### Adjustment of pressure to meet a Fermi velocity specification for Li (bcc)

Question: at which pressure does the Fermi velocity of Li (bcc) reach 8.22 ×10⁵ m/s, within 0.01 ×10⁵ m/s? Calculations with PBEsol in VASP 6.6.1 are used to answer it. Runs are available only at 0, 1, 2 and 3 GPa.

Starting at 0 GPa yields 8.33 ×10⁵ m/s. Run one was made at the end of the range and returned too high a value. That leaves settings on one side only. 1 GPa comes next and gives 8.28 ×10⁵ m/s. From the last two points, a linear estimate places the target at about 2.2 GPa. The run at 2 GPa, the closest setting, returns 8.22 ×10⁵ m/s. Since this is within tolerance, the search ends after three runs.